Here, 12 crystals that contain sodium are candidates. One of them should have a density of 7.2 g/cm³, within 0.4 g/cm³. The candidates are calculated one by one with LDA, using the unnamed code. Known values of mean atomic mass are given for all candidates in the following table.

| candidate | structure | mean atomic mass (u) |
|---|---|---|
| NaGa4 | I4/mmm | 60 |
| Na3Hg | I4/mmm | 67 |
| Na2Cl | R-3m | 27 |
| NaPt | WC type | 109 |
| NaH | rock salt | 12 |
| NaCl | rock salt | 29 |
| Na2S | antifluorite | 26 |
| Na2Pt | P6_3/mmc | 80 |
| NaHg2 | P6/mmm | 141 |
| Na3HSe | Pm-3m | 30 |
| NaCl | CsCl type | 29 |
| NaBi | P4/mmm | 116 |

Among crystals that contain sodium, a higher mean atomic mass has mostly been found together with a higher density. The choice of candidates is guided by this.

For NaH, taken first, a density of 1.5 g/cm³ is found. The result is too low. A higher mean atomic mass is therefore sought. Na3Hg is chosen (67 u), and it gives 4.4 g/cm³. A straight line through the last two results puts the target at a mean atomic mass of about 120 u. Of the crystals left, NaBi comes nearest, with 116 u. It gives 7.3 g/cm³. The crystal sought has therefore been found.